Sought among 11 crystals of space group C222: a formation energy of −2.90 eV/atom, within 0.10 eV/atom. Candidates are calculated one at a time with PBE in CP2K.

Already known mean atomic mass per candidate:

| candidate | mean atomic mass (u) |
|---|---|
| HfSi2O6 | 36.74 |
| ZrTa2Si6 | 69.07 |
| Ti2WMoSi8 | 50.02 |
| HfTiNb2O8 | 45.01 |
| Nb2CrSi6 | 45.15 |
| W2MoGe6 | 99.93 |
| Hf2WMoSi8 | 71.79 |
| TiTa2Si4Ge2 | 74.15 |
| Zr2WMoSi8 | 57.24 |
| Al8Cu2PtIr | 60.85 |
| TiV2WGe8 | 76.22 |

Previous results for crystals of space group C222 mostly pair a higher mean atomic mass with a higher formation energy, and candidates are chosen accordingly.

The first candidate, Zr2WMoSi8, gives −0.40 eV/atom.

Above the target, so a lower mean atomic mass is tried next. HfSi2O6, at 36.74 u, gives −2.95 eV/atom.

Close enough to −2.90 eV/atom, so this is the crystal sought.